Among 11 crystals that contain magnesium, I search for a minimum direct gap of 2.180 eV within 0.200 eV, using PBE0 in VASP 6.6.1 for one candidate after another. Before these calculations, the structures were relaxed with PBE. I already have the mean atomic mass for every candidate, as listed here.

\begin{tabular}{lr}
\hline
candidate & mean atomic mass (u) \\
\hline
MgCd3Te2S2 (P3m1) & 85 \\
Mg2ZnCdO4 (R3m) & 36 \\
MgZnIn4O8 (F-43m) & 48 \\
Mg2HfTiO6 (P4mm) & 37 \\
Mg5Te3Se2 (C2/m) & 66 \\
MgSnN2 (P3m1) & 43 \\
Mg2Hg3SeS4 (R3m) & 86 \\
MgF2 (rutile) & 21 \\
Mg2Zn3SeS4 (R3m) & 45 \\
Mg2SiO4 (spinel) & 20 \\
MgCdSn2O6 (Cm) & 47 \\
\hline
\end{tabular}

My choice was guided by earlier results for crystals that contain magnesium. In these, a higher mean atomic mass mostly comes with a smaller minimum direct gap. For Mg2Hg3SeS4, the first candidate, I get 1.858 eV. Since the value is below the target, I choose Mg5Te3Se2, whose mean atomic mass is lower at 66 u. Its result is 2.260 eV. This is the crystal I was looking for.